Calculations with PBE in VASP are used to find a suitable biaxial strain in the (0001) plane for PtSb (NiAs type). The target is an in-plane stress of 1.79 GPa. The tolerance is 0.40 GPa. Only the settings -2, -1, +1 and +2 % are available for runs.

At -2 %, the first run gives -3.38 GPa. The value so far is too low. Since more stretching needs more tensile stress, the next setting is taken from the side this points to. That setting is -1 %. It gives -1.71 GPa. A linear estimate from the last two runs puts the target near +1.1 %. The closest setting that can be used is +1 %. It gives 1.81 GPa. The result matches the target of 1.79 GPa within the tolerance. No further runs are needed.